At which biaxial strain in the (100) plane does the band gap of GaAlN2 (Cm) reach 3.342 eV, within 0.020 eV? Calculations with r2SCAN in VASP answer this. The available settings are limited to -0.75, 0, +0.75 and +1.5 %.

The first run, at 0 %, gives 3.466 eV. With the result too high and only one run so far, a second is made at -0.75 %: 3.580 eV. A straight line through the last two runs reaches the target at about +0.82 %. The nearest available setting, +0.75 %, gives 3.342 eV. This meets the target of 3.342 eV within the tolerance, and the search stops after three runs.